### Searching over the pressure for a wanted minimum direct gap of Ba2HfTiO6 (P4mm)

The task is to find the pressure at which Ba2HfTiO6 (P4mm) has a minimum direct gap of 2.603 eV. A deviation of 0.009 eV is allowed. Each run uses PBEsol in GPAW 26.7.0. Settings in between cannot be run. The allowed settings are 0, 5, 10 and 20 GPa.

We start at 0 GPa. The result is 2.507 eV.

The first run sits at one end of the available settings. Its value is too low. Settings on one side remain to be tried. Next comes 10 GPa, with a result of 2.605 eV.

This result matches 2.603 eV within the tolerance. So the search is complete.